**Search for the biaxial strain in the (0001) plane that gives MgZnO2 (P3m1) a target density**

At which biaxial strain in the (0001) plane does MgZnO2 (P3m1) have a density of 4.161 g/cm³? A deviation of up to 0.007 g/cm³ is accepted. The search uses PBE+D3 calculations run in Quantum ESPRESSO. Only the settings -1, 0, +1 and +2 % are available for runs.

The search starts at 0 %. The result is 4.181 g/cm³. The current value is too high. It is known that stretching a crystal usually lowers its density. The next setting is chosen on that basis. The run uses +2 %. It gives 4.116 g/cm³. A straight line through the last two runs reaches the target at about +0.6 %. The nearest available setting is +1 %. It gives 4.145 g/cm³. The settings 0 % and +1 % are neighbours in the range. The target of 4.161 g/cm³ lies between their results. Neither result is within the tolerance. The closer one is +1 %, with 4.145 g/cm³. A straight line between the two results reaches the target at about +0.6 %.